## Finding a crystal with a chosen band gap among crystals that contain silicon

Goal: a band gap of 1.556 eV, within 0.050 eV, among 9 crystals that contain silicon. Method: HSE06 in VASP 6.6.1, applied to one candidate after another. The atomic positions and cells had already been relaxed with rVV10. The mean atomic mass is available for all candidates:

```
candidate           mean atomic mass (u)
Si3Ge2SnC6 (P-62m)                 35.02
Si3GeSn2C6 (P-62m)                 38.86
SiSnC2 (P-6m2)                     42.70
GeSiC2 (P-6m2)                     31.18
Cr2SiGeSe6 (R3)                    67.85
Cr2SiGeTe6 (R3)                    97.03
Si2GeC (P-6m2)                     35.20
Si4Sn4Te9S3 (P1)                   91.59
Cr2SiGeS6 (R3)                     39.71
```

For crystals that contain silicon, mean atomic mass and band gap tend to move in opposite directions. A higher mean atomic mass mostly means a smaller band gap. This trend steers the search.

1. We calculate Si4Sn4Te9S3 first. Its band gap is 1.467 eV.
2. The result is too low. SiSnC2 has a lower mean atomic mass, namely 42.70 u. It comes out at 1.224 eV.
3. The rule of thumb does not hold for SiSnC2. Its result moved away from the target. Clearly, the mean atomic mass is not the only factor. We are below the target. We pick a crystal with a lower mean atomic mass. That is GeSiC2, with 31.18 u, and it gives 2.309 eV.
4. Drawing a straight line through the last two results gives about 39.17 u for the mean atomic mass. Of those left, Si3GeSn2C6 (38.86 u) is nearest: 1.564 eV.

This is the crystal we were looking for. Its result matches the target, 1.556 eV.